Elastic constant C11 as a selection criterion for crystals of space group R3m

Problem: from 10 crystals of space group R3m, find a crystal with an elastic constant C11 of 110 GPa (tolerance 9 GPa). The elastic constant C11 is computed with PBEsol in VASP 6.6.1 for one candidate at a time. For each candidate, the table lists the volume per atom obtained in earlier calculations.

```
candidate   volume per atom (Å³)
NaSbTeSe                  27.991
MgTiNi2Bi2                18.745
Al3In2As5                 24.937
MgZnSe2                   24.235
ZrNbC                     15.184
Mg2TeSe                   29.604
ZnCdTe2                   31.009
Sc2AlGaN4                 10.040
GePbSeS                   23.639
In5As3P2                  27.114
```

For crystals of space group R3m, earlier results suggest that a larger volume per atom usually comes with a lower elastic constant C11, so the choice follows that trend.

We start with Sc2AlGaN4, which gives 448 GPa. This is too high, so a crystal with a larger volume per atom is taken next: NaSbTeSe, with 27.991 Å³. It gives 71 GPa. The last two points, taken on a straight line, give about 26.134 Å³ as the volume per atom for the target. The nearest remaining crystal is In5As3P2, at 27.114 Å³, and it yields 104 GPa. This matches the target of 110 GPa within the tolerance. The crystal sought has been found.